Runs with PBEsol in Quantum ESPRESSO 7.5 determine the strain along [001] under uniaxial stress at which Ti2Ni (Fd-3m) has a transverse strain of −0.51 %, within 0.09 %. Only the settings -2.4, -1.2, +1.2 and +2.4 % are available for this search.

Starting at +2.4 %, the calculation gives −0.92 %. The value so far is too low. Since a crystal that is stretched in one direction usually shrinks across it, the search moves to +1.2 %, which gives −0.47 %. This lies within the tolerance, so the search stops here. The runs, interpolated, reach exactly −0.51 % at about +1.31 %.